At which biaxial strain in the (001) plane does the volume per atom of Si3Sn (Fmm2) reach 24.55 Å³, within 0.03 Å³? We answer this with LDA calculations in SIESTA. Calculations are available only at -0.5, 0, +0.5 and +1 %.

We begin at 0 % and obtain 24.36 Å³.

The result so far is too low. Given that stretching a crystal usually gives it more volume, +0.5 % is run next and yields 24.50 Å³.

Continuing beyond the last setting to +1 % gives 24.64 Å³.

No available setting reaches the target of 24.55 Å³ within tolerance. The results for the neighbours +0.5 % and +1 % lie on either side, with +0.5 % closest at 24.50 Å³. A straight line between them meets the target at about +0.68 %.

The following table collects all runs above, in order of execution.

| strain (%) | volume per atom (Å³) |
|---|---|
| 0 | 24.36 |
| 0.5 | 24.50 |
| 1 | 24.64 |